Aim: find among 11 crystals that contain silicon one whose effective electron mass is 0.361 mₑ, within 0.030 mₑ. Candidates are run one by one with PBEsol in SIESTA 5.4.2. These runs used structures relaxed previously with r2SCAN. Earlier calculations give the following values of minimum direct gap for the candidates.

| candidate | structure | minimum direct gap (eV) |
|---|---|---|
| VCoSi | half-Heusler | 1.042 |
| In2SiGeO7 | Cm | 2.372 |
| Si3GeO8 | P1 | 5.248 |
| K3SiBr7 | P4/mbm | 1.843 |
| HfSi4C5 | R3m | 1.085 |
| NbAlSiGeO8 | I-4m2 | 3.595 |
| Hf3Si6Ge3N16 | P1 | 2.886 |
| HfSi2GeO8 | C2 | 4.576 |
| SnSiO4 | P2 | 2.152 |
| HfSiO4 | R-3m | 1.648 |
| ZrSiGeO6 | P2 | 4.716 |

As a guide: in earlier results for crystals that contain silicon, a larger minimum direct gap usually came with a larger effective electron mass.

1. A first run on HfSiO4 returns an effective electron mass of 0.837 mₑ.
2. Since that is too high, VCoSi is run next for its smaller minimum direct gap (1.042 eV). It gives 0.346 mₑ.

VCoSi gives 0.346 mₑ, close enough to 0.361 mₑ. Search closed after two runs.